## Target density of Na2FeO4 (Cmcm): scan over biaxial strain in the (001) plane

We searched for the biaxial strain in the (001) plane that brought the density of Na2FeO4 (Cmcm) to 2.825 g/cm³, within 0.004 g/cm³, using PBE calculations in the unnamed plane-wave code. Runs could be carried out only at -2.4, -1.6, -0.8 and 0 %.

A first run was made at -0.8 %. It gave 2.797 g/cm³. Because stretching a crystal usually lowers its density, a value that was too low pointed towards -1.6 %. The run at -1.6 % gave 2.826 g/cm³. This met the requirement, and no further runs were made. Interpolating between the runs, exactly 2.825 g/cm³ would have been reached at about -1.572 %.